**Finding the biaxial strain in the (100) plane that gives Ta3VO10 (Amm2) the wanted band gap**

The task is to find out at which biaxial strain in the (100) plane the band gap of Ta3VO10 (Amm2) equals 1.80 eV, within 0.01 eV, using calculations with PBE in VASP 6.6.1. For this question, the runs are limited to 0, +0.75, +1.5 and +2.25 %. Other settings cannot be computed here.

Our first run is at 0 %. It gives 1.88 eV.
Here is what we know so far: the first run used the end of the range, and its value is too high. The remaining settings all lie on one side of it. Trying +0.75 % next, we get 1.81 eV.
We have hit the target of 1.80 eV closely enough, so no more runs are needed. In total the search took two runs.